Goal: a density of 3.242 g/cm³ ± 0.020 g/cm³ for NaLiMg2F6 (Amm2), by varying the pressure. Calculations: PET-OMat-S+D3(BJ), UPET. Runs can be made at 0, 2.5, 5 and 10 GPa only.

The run at 0 GPa comes out at 3.025 g/cm³. The current value is too low. As pressure raises the density, 2.5 GPa is the setting to try next. It gives 3.137 g/cm³. A straight line through the last two runs reaches the target near 4.8 GPa. The nearest available setting, 5 GPa, gives 3.233 g/cm³. This matches 3.242 g/cm³ within the tolerance. The search ends after three runs.

Each run described so far appears below, first to last.

\begin{tabular}{lr}
\hline
pressure (GPa) & density (g/cm³) \\
\hline
0 & 3.025 \\
2.5 & 3.137 \\
5 & 3.233 \\
\hline
\end{tabular}